Sought here is the pressure that gives Na2HgGeO4 (Pmm2) a lattice parameter a of 2.937 Å within 0.002 Å. The values come from PBEsol in VASP. Runs are possible only at 0, 1.5, 3 and 4.5 GPa.

A first calculation at 0 GPa returns 2.967 Å. The value so far is too high. Since pressure usually shortens the lattice parameters, the next run moves to 3 GPa, which gives 2.946 Å. By a linear estimate, the target lies at about 4.3 GPa. Running at the nearest setting, 4.5 GPa, yields 2.936 Å. The target of 2.937 Å is met within the tolerance, and the search is complete after three runs.